### Selecting from crystals of space group Pm that contain phosphorus by formation energy

The task is to find, among 8 crystals of space group Pm that contain phosphorus, a crystal whose formation energy is −0.37 eV/atom, within 0.05 eV/atom. Each candidate is calculated in turn with PBEsol as implemented in GPAW.

As a starting point, the table below gives the mean nearest-neighbour distance of each candidate, taken from earlier calculations.

| candidate | mean nearest-neighbour distance (Å) |
|---|---|
| Al2In2SbP3 | 2.47 |
| Ta2NbPO2 | 2.19 |
| Al10Sb5As2P3 | 2.48 |
| Al2In2AsP3 | 2.43 |
| Cs2PNO6 | 1.70 |
| Al2In2BiP3 | 2.49 |
| Na2PNO6 | 1.56 |
| Al10Sb3As2P5 | 2.43 |

In crystals of space group Pm that contain phosphorus, as earlier results show, those with a larger mean nearest-neighbour distance mostly also have a higher formation energy. The search is directed accordingly.

1. We start with Na2PNO6, which gives −1.49 eV/atom.
2. Since the result is too low, the next candidate should have a larger mean nearest-neighbour distance. We choose Ta2NbPO2, with 2.19 Å, and obtain −1.27 eV/atom.
3. Because this is too low, the search moves to Al2In2BiP3, a crystal with a larger mean nearest-neighbour distance of 2.49 Å. Its result is −0.16 eV/atom.
4. The result lies above the target. Moving to a smaller mean nearest-neighbour distance, we calculate Al2In2AsP3 (mean nearest-neighbour distance 2.43 Å) and find −0.35 eV/atom.

No further crystals need to be examined, since this one meets the target within the tolerance.